A mean nearest-neighbour distance of 2.76 Å, within 0.03 Å, is sought among 10 crystals of space group P-6m2, calculating the candidates one by one with r2SCAN in the unnamed plane-wave code. For all candidates, the mean atomic mass is known in advance:

```
candidate	mean atomic mass (u)
ScTaS2	72.5
Mo2BAs	69.4
W2SiB	101.6
InCuAg2	98.5
ScCdSi	61.8
Mo2SiP	62.7
TaV2N3	54.1
GeSnO4	42.6
Au2PdSn	154.8
BaPdAs	106.2
```

Among crystals of space group P-6m2, a higher mean atomic mass has mostly come with a larger mean nearest-neighbour distance in earlier results, which guides the selection.

The first candidate is W2SiB, with a mean nearest-neighbour distance of 2.34 Å.

The result is too low, which points to a higher mean atomic mass. The next candidate is therefore Au2PdSn, with a mean atomic mass of 154.8 u, and it gives 2.75 Å.

The crystal sought is thus found, its value meeting the target of 2.76 Å within the tolerance.